Calculations with AM05 in SIESTA 5.4.2, one candidate at a time, are used to find which of 12 crystals that contain oxygen has a volume per atom of 16.196 Å³, allowing 0.200 Å³.

Each candidate comes with a known mean atomic mass, collected in the table below.

```
candidate,mean atomic mass (u)
NbCuO3 (C2/m),41
PbTiO3 (P4mm),61
BaSr2Zr3O9 (P-3m1),49
Ba2TiSnO6 (Fm-3m),54
BaPbO3 (Imma),79
Sc2TaNbO8 (Immm),41
MgZn2O3 (C222_1),34
TiGeO4 (P-42_1m),31
GeSnO4 (Pnc2),43
GeO2 (Pbcn),35
InAgO2 (R-3m),64
ZrSiGe2O8 (Pmmm),33
```

The choice is guided by a trend seen in earlier results for crystals that contain oxygen: those with a higher mean atomic mass mostly have a larger volume per atom as well.

The first candidate is NbCuO3, and its volume per atom comes out at 15.233 Å³. Since the value is below the target, the search moves to a crystal with a higher mean atomic mass, namely BaSr2Zr3O9 (49 u), which gives 14.325 Å³. Against expectation, BaSr2Zr3O9 takes the value away from the target. The mean atomic mass alone cannot decide the matter, and the search goes on. Since the value is below the target, the search moves to a crystal with a higher mean atomic mass, namely PbTiO3 (61 u), which gives 12.518 Å³. With PbTiO3, the value went the wrong way, which shows that the mean atomic mass is not the only thing that matters. Even so, the search carries on. Since the value is below the target, the search moves to a crystal with a higher mean atomic mass, namely BaPbO3 (79 u), which gives 16.297 Å³. This result is close enough to the target of 16.196 Å³, which makes this crystal the one sought.